This search asks at which share of Se replaced by S the transverse speed of sound of Sn3PbSe4 (Pm-3m) reaches 1.97 km/s, within 0.01 km/s. PET-OMat-S calculations in UPET answer it. The data set contains runs at 0, 25, 50, 75 and 100 % only.

The search begins at 75 %, which gives 2.05 km/s. Too high, but one run leaves the direction unknown. We therefore run at 25 %, which yields 1.91 km/s. The last two runs, joined by a straight line, point to about 46 %. The closest available setting, 50 %, gives 1.97 km/s. The search stops at 50 %, where the value of 1.97 km/s meets the target of 1.97 km/s.

This table collects the runs described so far and keeps their order of execution.

| share replaced (%) | transverse speed of sound (km/s) |
|---|---|
| 75 | 2.05 |
| 25 | 1.91 |
| 50 | 1.97 |